**How the biaxial strain in the (001) plane controls the maximum zone-centre phonon frequency without LO shift of CdTe (zinc blende)**

We seek the biaxial strain in the (001) plane at which CdTe (zinc blende) has a maximum zone-centre phonon frequency without LO shift of 127.82 cm⁻¹. A deviation of 0.50 cm⁻¹ is accepted. The maximum zone-centre phonon frequency without LO shift is calculated with PBE, using GPAW. Runs are possible at -2.4, -1.2, 0, +1.2 and +2.4 %, and at no other setting.

The search starts at 0 %, which gives 131.24 cm⁻¹. The value is too high, but one run gives no direction. A further run at −1.2 % is needed. It yields 134.56 cm⁻¹. Drawing a straight line through the last two points, we expect the target near +1.2 %. The run at +1.2 %, the nearest setting, gives 129.62 cm⁻¹. A linear estimate from the last two results points to about +2.1 %. We take the closest setting, +2.4 %, and obtain 127.80 cm⁻¹. This is within the tolerance. No further run is needed.